We search for the strain along [010] under uniaxial stress that sets the mean nearest-neighbour distance of MnCoF4 (Cmm2) to 2.1119 Å within 0.0004 Å. Each run uses MACE-MPA-0 in MACE 0.3.16. Calculations are available only at -1.6, -0.8, 0, +0.8 and +1.6 %.

Our first run uses 0 % and returns 2.1095 Å.

The current result is too low. It is known that stretching a crystal usually moves its atoms apart. This points to +0.8 %, which yields 2.1106 Å.

We draw a straight line through the last two results. It reaches the target at about +1.75 %. At +1.6 %, the nearest option, we obtain 2.1116 Å.

The search is complete after three runs, as this result lies within the tolerance.